Which of the crystals that contain bromine has the wanted band gap

We look for a crystal with a band gap of 0.946 eV, allowing 0.200 eV. There are 15 candidates, all crystals that contain bromine. The calculations use r2SCAN+D4 in VASP 6.6.1, one candidate at a time. Relaxation of the structures was done earlier, with PBEsol.

The candidates and their known mean atomic mass are listed here.

```
candidate          mean atomic mass (u)
Cu2AgBr3 (I-4m2)                   79.1
NaBr (Cmcm)                        51.4
Li5BrCl4 (R-3m)                    25.6
KLaBrN (R3m)                       68.0
K5BrCl4 (R-3m)                     41.7
BaBrF (P4/nmm)                     78.7
CdBiBrO2 (P2_1/m)                  86.7
Sr2BrN (R-3m)                      67.3
Cs2IBrO6 (Cm)                      56.9
Li2Br3 (R-3c)                      50.7
Na5BrCl4 (R-3m)                    33.7
InBr (Cmcm)                        97.4
CsAuBr3 (I4/mmm)                  113.9
SrCaBrN (P2/m)                     55.4
AuBr (Cmcm)                       138.4
```

Among crystals that contain bromine, earlier results link mean atomic mass and band gap. A higher mean atomic mass mostly means a smaller band gap. We pick candidates on that basis.

BaBrF is calculated first. Its band gap is 5.331 eV. Above the target. The next candidate, AuBr, has a higher mean atomic mass of 138.4 u. It gives 0.000 eV. That is too low. So a crystal with a lower mean atomic mass is next: CsAuBr3, with 113.9 u. It gives 0.394 eV. Linear estimate for the mean atomic mass: about 79.6 u. Nearest remaining candidate: Cu2AgBr3, with 79.1 u. Result: 0.785 eV. So this is the crystal we wanted. It meets 0.946 eV.